Our task is to find the biaxial strain in the (0001) plane for which the density of WMoN2 (P3m1) comes to 12.86 g/cm³, allowing a deviation of 0.01 g/cm³. The calculations are done with LDA in VASP. The available settings are 0, +0.5, +1 and +1.5 %. Any answer therefore has to be one of these values.

The first run, at 0 %, gives 13.04 g/cm³. The result so far is too high. Since stretching a crystal usually lowers its density, the next setting should lie on the side that corrects this, so we ran +1 %, which gave 12.86 g/cm³. That is close enough to the target of 12.86 g/cm³, and no further runs were needed. In total the search took two runs.